**Finding the strain along [001] under uniaxial stress that gives Lu2S3 (Pnma) the wanted uniaxial stress**

The task is to find out at which strain along [001] under uniaxial stress the uniaxial stress of Lu2S3 (Pnma) equals 0.9 GPa, within 0.2 GPa, using calculations with PBEsol in GPAW. We can only run the calculations at the following settings: -2, -1, +1 and +2 %. Values in between are not available.

We start at +2 % and get 1.6 GPa. Our result is too high, so we need to move the setting. We know that more stretching needs more tensile stress. That points us to +1 %, which gives 0.8 GPa. That is close enough to the target of 0.9 GPa, so the search stops here after two runs. Between the runs, the value should pass 0.9 GPa at about +1.12 %, if we interpolate.